This section seeks the biaxial strain in the (100) plane at which NbWN2Cl2 (Cm) attains a mean nearest-neighbour distance of 2.1753 Å, to within 0.0010 Å, using vdW-DF-C09 as implemented in SIESTA. Calculations are available only at -2.4, -1.2, 0, +1.2 and +2.4 %, so the answer can be given only in terms of these settings.

The first run, at 0 %, gives 2.1810 Å.

The value obtained so far is too high, and since stretching a crystal usually moves its atoms apart, the next run was placed at -1.2 %, which gave 2.1752 Å.

With this value inside the tolerance, the search is complete, having taken two runs in total.

Between the runs already made, the value of exactly 2.1753 Å would be reached at roughly -1.18 %, according to an interpolation.